Search over biaxial strain in the (001) plane for a target band gap in SiGeO4 (Cmmm)

The aim is to determine the biaxial strain in the (001) plane for which SiGeO4 (Cmmm) attains a band gap of 3.15 eV, within a tolerance of 0.03 eV. The calculations are carried out in the unnamed plane-wave code with LDA. Calculations are available only at the following settings: -1.5, 0, +1.5 and +3 %.

The initial setting is 0 %, and the corresponding result is 3.41 eV.
As the result exceeds the target and the direction of change is not yet known, a further run follows at +1.5 %, giving 3.21 eV.
The direction of the last step was correct, but its size was too small. Continuing in the same direction, the run at +3 % gives 3.05 eV.
Between the neighbouring settings +1.5 % and +3 % the result passes the target of 3.15 eV, but neither setting comes within the tolerance. The setting +1.5 % gives the closest value, 3.21 eV. Interpolating linearly, the target would be reached at roughly +2.1 %.

For reference, all runs are summarised below in chronological order.

| strain (%) | band gap (eV) |
|---|---|
| 0 | 3.41 |
| 1.5 | 3.21 |
| 3 | 3.05 |